The goal is to find the strain along [110] under uniaxial stress that gives YSc2InN4 (I4/mmm) a volume per atom of 12.69 Å³, within 0.01 Å³. Calculations with SevenNet-0 in SevenNet are used for this. Results can be computed for -2.4, -1.6, -0.8 and 0 %, but not for any other setting.

A first run is made at 0 %. It gives 12.82 Å³. So far the result is too high. Since stretching a crystal usually gives it more volume, the next setting should be -0.8 %. The run with -0.8 % gives 12.77 Å³. A straight line through the last two runs reaches the target at about -2.08 %. The nearest available setting is -2.4 %. It gives 12.68 Å³. This result is within the tolerance of the target. The search ends here.